This part searches for a value of the pressure that brings the density of Hf2TiMoSi4 (Pmmm) to 8.633 g/cm³. Results within 0.020 g/cm³ count as a match. The method is PET-OMAD-S, and the program is UPET 0.3.1. The set of possible settings is 0, 3, 6 and 9 GPa, and no others can be run.

I started at 0 GPa. This gives 8.144 g/cm³. So far the result is too low. Since pressure raises the density, the next setting should be 3 GPa. The run with 3 GPa gives 8.323 g/cm³. A straight line through the last two runs reaches the target at about 8.2 GPa. The nearest available setting is 9 GPa. It gives 8.638 g/cm³. The result matches 8.633 g/cm³ within the tolerance. So the search stops after three runs.